Screening crystals of three elements for a target transverse speed of sound

The target is a transverse speed of sound of 2.06 km/s, within 0.10 km/s. There are 12 crystals of three elements to choose from. Each is calculated in turn with MACE-MPA-0 in MACE. The mean atomic mass is known for all candidates. It is listed below.

| candidate | structure | mean atomic mass (u) |
|---|---|---|
| Al2CoRu | I4/mmm | 53 |
| Zn3CdO4 | P-43m | 47 |
| CuSn5O6 | Cm | 63 |
| ZrPtGe2 | Pmma | 108 |
| ErAlAu | half-Heusler | 130 |
| ZrTaSi | Pnma | 100 |
| VMo3N4 | P-3m1 | 49 |
| MgZn2Se3 | P-3m1 | 65 |
| Zr3Ti2N5 | C2/m | 44 |
| TiAlAg | I4mm | 61 |
| Pd2SiGe | P2_1/m | 78 |
| Pt2SiGe | Pmc2_1 | 123 |

Among crystals of three elements, a higher mean atomic mass mostly goes with a lower transverse speed of sound. This follows from earlier results and guides the search. The search begins with ZrPtGe2. Its transverse speed of sound is 2.17 km/s. This is too high, so the next candidate has a higher mean atomic mass: Pt2SiGe, with 123 u. It gives 2.03 km/s. This matches the target of 2.06 km/s. The search stops with this crystal.